**Matching a set density within crystals that contain fluorine**

Target: a density of 3.721 g/cm³, give or take 0.100 g/cm³. Candidates: 11 crystals that contain fluorine. Method: PET-OMat-S in UPET 0.3.1, one crystal per run.

For each candidate we already have the mean atomic mass:

| candidate | structure | mean atomic mass (u) |
|---|---|---|
| MnF2 | rutile | 31.0 |
| AgF | rock salt | 63.4 |
| KSrCO3F | P-6m2 | 29.4 |
| TiTl2AgF6 | Fm-3m | 67.8 |
| KCdF3 | cubic perovskite | 41.7 |
| CaHF | P4/nmm | 20.0 |
| TiVCl2F6 | Fm-3m | 28.4 |
| KCdCO3F | P-6m2 | 32.9 |
| Li3Co4O4F3 | I4/mmm | 27.0 |
| BaCdSbF | P4/nmm | 97.6 |
| Sb3O7F | Cmmm | 45.1 |

Among crystals that contain fluorine, a higher mean atomic mass has mostly gone with a higher density in earlier results, so the search uses that.

Starting with CaHF, we get a density of 2.415 g/cm³. The value falls short. A higher mean atomic mass should help, so KCdF3, at 41.7 u. It gives 3.880 g/cm³. The result is above the target, so we move to a lower mean atomic mass. KCdCO3F has 32.9 u and gives 3.720 g/cm³. KCdCO3F gives 3.720 g/cm³, which meets the target of 3.721 g/cm³. That took three runs.